Among 12 crystals that contain cobalt, we look for a crystal whose density equals 8.68 g/cm³ within 0.40 g/cm³. Each candidate is calculated in turn with PBEsol in the unnamed plane-wave code.

The following table gives the mean atomic mass of each candidate, available before the search.

```
candidate            mean atomic mass (u)
CoCu2Pt2 (R3m)                      115.2
Li4In2CoCu (R3m)                     47.5
Co3NiSi4 (R3)                        43.5
LiSc2Co (Heusler)                    38.9
CoHg3O4 (Pm)                         90.6
ZrTiCo2As2 (P-4m2)                   67.8
MnCoTeC (Pmn2_1)                     63.4
ZnCoTe2 (P-4m2)                      94.9
Ti2Co2SbAs (P-4m2)                   68.4
CoAg3 (Cu3Au type)                   95.6
Li3Co4Ni2Ge3 (Imm2)                  49.3
Fe2CoPt5 (I4/mmm)                   143.3
```

Earlier results for crystals that contain cobalt show that those with a higher mean atomic mass mostly have a higher density, and this trend guides the choice among the candidates.

A first calculation for ZnCoTe2 gives 6.18 g/cm³. The value falls short of the target, and we choose CoCu2Pt2, whose mean atomic mass is higher at 115.2 u. It gives 14.79 g/cm³. A linear estimate from the last two points suggests a mean atomic mass near 100.8 u. The closest remaining candidate is CoAg3, at 95.6 u, giving 10.40 g/cm³. Search terminated without result. From the results so far and the search rule, the sought crystal should have a mean atomic mass between 94.9 u and 95.6 u. None of the untried candidates falls in this interval. Closest value obtained: 10.40 g/cm³, for CoAg3.